The task is to find which of 8 crystals of space group Pmmm that contain oxygen comes to a minimum direct gap of 1.33 eV, allowing 0.04 eV. The candidates are calculated with PBE in FLEUR, one at a time. A separate method, PBEsol, was used to relax the crystal structures before these calculations were made.

Each candidate's mean atomic mass is known in advance and appears in the table below.

| candidate | mean atomic mass (u) |
|---|---|
| HfTi3O8 | 38 |
| TiSn3O8 | 44 |
| SrSiGePbO6 | 49 |
| Si3GeO8 | 24 |
| Si2SnPbO8 | 43 |
| HfTi2GeO8 | 40 |
| HfTi2SiO8 | 36 |
| HfSi2SnO8 | 40 |

Among crystals of space group Pmmm that contain oxygen, the minimum direct gap has mostly been found to decrease as the mean atomic mass becomes higher in earlier results, so this helped decide which candidate to try next. Starting with Si2SnPbO8, the minimum direct gap comes out as 0.88 eV. The value is too low. The next choice is therefore HfTi2GeO8, which has a lower mean atomic mass of 40 u, and its result is 1.34 eV. The result is within the tolerance, which means this crystal is the answer, found after two runs.